Finding the pressure that gives La2RuBiO6 (R3) a chosen mean nearest-neighbour distance

For La2RuBiO6 (R3), we searched for the pressure at which the mean nearest-neighbour distance equals 2.1254 Å to within 0.0020 Å, using PET-OMat-S as implemented in UPET 0.3.1. Runs could be performed only at 2.5, 5, 7.5 and 10 GPa.

The search begins at 2.5 GPa, with a result of 2.1572 Å. At this point the value is too high. It is known that pressure usually brings the atoms closer together. Following this, we chose 7.5 GPa, which gives 2.1345 Å. A straight line through the last two runs reaches the target at about 9.5 GPa. The nearest available setting is 10 GPa, which gives 2.1252 Å. This is within the tolerance, so the search is complete.

For reference, every run discussed so far is collected in the following table in the order it was made.

| pressure (GPa) | mean nearest-neighbour distance (Å) |
|---|---|
| 2.5 | 2.1572 |
| 7.5 | 2.1345 |
| 10 | 2.1252 |